### Screening sheets that contain zirconium for a target minimum direct gap

The question is which of 15 sheets that contain zirconium reaches a minimum direct gap of 3.23 eV, within 0.04 eV. Each candidate is calculated in turn, with LDA in SIESTA 5.4.2. Known values of mean nearest-neighbour distance from earlier calculations are given in the table for each candidate.

| candidate | form | mean nearest-neighbour distance (Å) |
|---|---|---|
| Zr3Se5S | single layer | 2.62 |
| ZrSe2 | 2 layers | 2.67 |
| ZrHfSe4 | single layer | 2.65 |
| Zr2HfSe6 | single layer | 2.65 |
| ZrHfS4 | 4 layers | 2.52 |
| Zr3TeSeS4 | single layer | 2.58 |
| ZrSn3S8 | single layer | 2.56 |
| ZrS2 | 2 layers | 2.54 |
| Zr2As2BrCl | single layer | 2.64 |
| ZrMo2O8 | single layer | 1.78 |
| ZrPtSnSe6 | single layer | 2.57 |
| ZrIN | single layer | 2.39 |
| ZrSn2S6 | single layer | 2.56 |
| ZrBrN | single layer | 2.32 |
| ZrTiP2Cl2 | single layer | 2.45 |

Among sheets that contain zirconium, a larger mean nearest-neighbour distance mostly goes with a smaller minimum direct gap, according to earlier results. We use this to choose the next candidate. First candidate: Zr2HfSe6. Its minimum direct gap comes out at 1.14 eV. The last result is too low, so the search moves to a smaller mean nearest-neighbour distance. ZrMo2O8 (1.78 Å) gives 3.22 eV. This crystal is the one sought. The search ends.